Calculations with PBE in GPAW 26.7.0 were used to find the biaxial strain in the (001) plane at which the density of SrZrO3 (Imma) came to 5.51 g/cm³, to within 0.01 g/cm³. Runs were available for -2.4, -1.6, -0.8 and 0 %, and only for these.

At 0 %, the starting point, the result was 5.33 g/cm³. It is known that stretching a crystal usually lowers its density. With the value too low, -0.8 % was chosen next and gave 5.39 g/cm³.

A straight line through the last two runs reached the target at about -2.40 %. The nearest available setting was -2.4 %, which gave 5.51 g/cm³. This lay close enough to 5.51 g/cm³, and the search was ended after three runs.